Matching a specified median optical transition energy among crystals of space group R-3

Target: median optical transition energy of 7.62 eV, tolerance 0.20 eV. Candidates: 8 crystals of space group R-3. Method: r2SCAN. Program: VASP. Calculations are made one candidate at a time.

Table: minimum direct gap of each candidate, taken from earlier calculations.

<table>
<tr><th>candidate</th><th>minimum direct gap (eV)</th></tr>
<tr><td>Ba2BiSbO6</td><td>3.275</td></tr>
<tr><td>ZnGeO3</td><td>3.280</td></tr>
<tr><td>VCuO3</td><td>0.751</td></tr>
<tr><td>Ba2TaBiO6</td><td>2.932</td></tr>
<tr><td>VAuO3</td><td>0.689</td></tr>
<tr><td>La2ScAlO6</td><td>4.953</td></tr>
<tr><td>VAgO3</td><td>1.683</td></tr>
<tr><td>LiVO3</td><td>2.912</td></tr>
</table>

In earlier results for crystals of space group R-3, crystals with a larger minimum direct gap mostly also had a higher median optical transition energy, and this is used to direct the search.

Run 1, LiVO3: 5.71 eV. Since the value falls short of the target, the search moves to a larger minimum direct gap. ZnGeO3, at 3.280 eV, gives 10.66 eV. From a linear estimate, the target corresponds to a minimum direct gap near 3.054 eV. Ba2TaBiO6, with 2.932 eV, is the nearest remaining choice and gives 7.09 eV. A straight line through the last two results puts the target at a minimum direct gap of about 2.984 eV. Of the remaining candidates, Ba2BiSbO6 (3.275 eV) comes nearest. It gives 7.60 eV. This is the crystal that was looked for. No further candidates are examined.